At which share of La replaced by Zr does the lattice parameter a of LaSi (Cmcm) come to 4.5189 Å, within 0.0100 Å? This is answered by PBE calculations carried out in Quantum ESPRESSO. Results can be obtained at 0, 6.25, 12.5 and 25 % and at no intermediate or additional settings.

At 12.5 %, a value of 4.4380 Å is obtained.

The value is too low. To find which way to go, a run at 0 % is made, giving 4.5878 Å.

A linear estimate from the last two runs puts the target near 5.7 %. At 6.25 %, the closest setting available, 4.5181 Å is obtained.

The target of 4.5189 Å is thus met within the tolerance, and the search is concluded after three runs.

The runs are summarised in the following table, in order of execution.

```
share replaced (%),a (Å)
12.5,4.4380
0,4.5878
6.25,4.5181
```